# Finding the pressure that gives ZrTa3Si4 (Pmm2) a target density

Which pressure brings the density of ZrTa3Si4 (Pmm2) to 10.525 g/cm³, within 0.040 g/cm³? Calculations with LDA in VASP 6.6.1 can answer this. Please keep in mind that only 0, 4, 8 and 12 GPa can be computed. Intermediate settings are not accessible.

At 4 GPa, the calculation gives 9.973 g/cm³. At this point the result is too low. It is known that pressure raises the density, so the search moves to 12 GPa. This gives 10.499 g/cm³. This meets the target within the tolerance. The search is complete after two runs.